## Matching a wanted effective hole mass within a set of crystals that contain platinum

We look for an effective hole mass of 1.669 mₑ, within 0.070 mₑ, among 17 crystals that contain platinum. Each candidate is calculated separately. The method is PBE+D3(BJ), the program VASP. The table shows the minimum direct gap for each candidate. These values come from earlier calculations.

| candidate | structure | minimum direct gap (eV) |
|---|---|---|
| PtSnSeS3 | Pm | 0.878 |
| ZrPtS4 | P2/c | 0.937 |
| ZrPtS4 | P3m1 | 1.157 |
| Pt2SnS6 | P-31m | 0.996 |
| Hf3PtS8 | P2/m | 1.089 |
| PtSn2SeS5 | Cm | 1.150 |
| PtO2 | CdI2 type | 1.905 |
| PtSn3Se3S5 | Pm | 0.684 |
| ZrPtS4 | P2/m | 0.829 |
| Pt3SnS8 | P-3m1 | 0.351 |
| HfPtSe3S | Cm | 0.979 |
| Pt2Sn2SeS7 | Cm | 1.167 |
| PtSn2S6 | P-3m1 | 1.503 |
| PtSn3S8 | C2/m | 1.071 |
| CdPtBr6 | R-3m | 1.083 |
| Pt2Sn2SeS7 | P3m1 | 1.243 |
| Zr2PtSnS8 | C2/m | 0.922 |

The minimum direct gap helps us here. In earlier results for crystals that contain platinum, crystals with a larger minimum direct gap mostly also had a larger effective hole mass.

1. The first candidate is ZrPtS4 (P2/c). Its effective hole mass comes out as 0.538 mₑ.
2. The value is below the target. Next comes PtSn2S6, whose minimum direct gap is larger at 1.503 eV. The result is 1.688 mₑ.

We have found a match. PtSn2S6 gives 1.688 mₑ.